We are looking for a crystal with a band gap of 1.4 eV, give or take 0.2 eV, among 11 crystals of two elements. Each candidate is calculated in turn with PBEsol+D3, using SIESTA. Each candidate's mean atomic mass is already on hand and is given in the table below.

\begin{tabular}{lr}
\hline
candidate & mean atomic mass (u) \\
\hline
CaSe (rock salt) & 59.52 \\
Cu2Se (Pn-3m) & 68.69 \\
As2Te3 (C2/m) & 106.53 \\
InS (Pnnm) & 73.44 \\
Al2O3 (R-3c) & 20.39 \\
InS (C2/m) & 73.44 \\
GeO2 (P3\_121) & 34.88 \\
Al2O3 (R3m) & 20.39 \\
SnS2 (I-42d) & 60.94 \\
GaS (P6\_3/mmc) & 50.89 \\
CdO (zinc blende) & 64.20 \\
\hline
\end{tabular}

Earlier results for crystals of two elements show that those with a higher mean atomic mass mostly have a smaller band gap, which guides the choice here.

Starting with CdO: 0.0 eV.

The value falls short, so we pick GaS, with a lower mean atomic mass of 50.89 u. Result: 1.4 eV.

That matches the target of 1.4 eV. Search closed after two runs.